Question: at which share of B replaced by Ga does the maximum atomic spin moment of Fe2B (I4/mcm) reach 2.498 μB, within 0.006 μB? I answer it with r2SCAN calculations in GPAW. The structures were relaxed beforehand with PBEsol, not with the method used here. The settings available to me are 0, 6.25, 12.5 and 25 %, and no others.

Run 1, at 12.5 %, gives 2.451 μB.

Too low, and the direction is unknown after one run. Second run at 6.25 %: 2.447 μB.

The last step went the wrong way. At 25 %, on the opposite side, I get 2.500 μB.

This is close enough to 2.498 μB, and the search ends.

I list the runs above again in the table, in the order in which they were made.

```
share replaced (%),max. spin moment of an atom (μB)
12.5,2.451
6.25,2.447
25,2.500
```